# Mean nearest-neighbour distance of Bi2SeO2 (I4/mmm) as a function of shear strain between [001] and [110]

Calculations with r2SCAN in the unnamed code locate the shear strain between [001] and [110] that brings the mean nearest-neighbour distance of Bi2SeO2 (I4/mmm) to 2.4611 Å, within 0.0030 Å. Values exist only at 0, +1.5, +3 and +4.5 %, with no intermediate settings.

The first run, at +1.5 %, gives 2.4956 Å.

To learn which way lowers the value, which is too high, a second run at +4.5 % follows, with 2.4631 Å. The target is reached at +4.5 %, with 2.4631 Å, after two runs.